In this exercise, the longitudinal speed of sound of 9 crystals of three elements is calculated candidate by candidate with SevenNet-0 in SevenNet, until one is found at 3.7 km/s within 0.2 km/s. We begin from the values of mean nearest-neighbour distance found in earlier calculations, which are given for each candidate in the table.

```
candidate         structure  mean nearest-neighbour distance (Å)
Ta3Nb2C5               C2/m                               2.2325
TlBiF4              P-42_1m                               2.3237
RbNiF3     cubic perovskite                               2.2404
Ba2IN                  R-3m                               3.0474
HfTi2C3                Immm                               2.1917
In6As5P                  Cm                               2.6331
TiGeO3     cubic perovskite                               2.1000
Co2Ru3Mo3               R32                               2.4617
NbCr2C3               P-3m1                               2.0907
```

For crystals of three elements, earlier results indicate that the longitudinal speed of sound is mostly lower where the mean nearest-neighbour distance is larger. The choice of candidate is guided accordingly. The search starts at NbCr2C3, whose calculated longitudinal speed of sound is 7.7 km/s. As the result is too high, we proceed to In6As5P, whose mean nearest-neighbour distance of 2.6331 Å is larger. The calculation gives 3.6 km/s. This meets the requirement, and the search is complete after two runs.